### Finding the shear strain between [001] and [110] that gives Mg3ZnO4 (Pm-3m) its target minimum direct gap

For Mg3ZnO4 (Pm-3m), we are looking for the shear strain between [001] and [110] that gives a minimum direct gap of 5.08 eV within 0.01 eV. Each run is an HSEsol calculation in the unnamed code. Before these calculations, we relaxed all structures with PBEsol. For now, the set of settings we can run is limited to 0, +0.75, +1.5 and +2.25 %.

We started at +0.75 % and got 5.14 eV. Too high so far. To see which way the value moves, we ran a second point at +1.5 % and got 5.11 eV.

The linear estimate from the two most recent runs is about +2.25 %, so we went to the nearest available setting, +2.25 %. That gives 5.08 eV. That result falls inside the tolerance, which completes the search.